We want the biaxial strain in the (001) plane at which the volume per atom of Al4As3P (Pmm2) comes to 21.187 Å³, give or take 0.030 Å³. Calculations with PBEsol+D3(BJ) in VASP should tell us. The choice is restricted to the settings we can actually run, which are -2.4, -1.6, -0.8 and 0 %.

First up is −0.8 %, giving 21.542 Å³.
So far the result is too high. We know that stretching a crystal usually gives it more volume, so that points to −1.6 % as the next setting. It gives 21.370 Å³.
From the last two runs, a linear estimate lands at about −2.45 %. The closest setting we can use is −2.4 %. Result: 21.193 Å³.
Good enough: it is inside the tolerance band around 21.187 Å³, so no further runs are needed.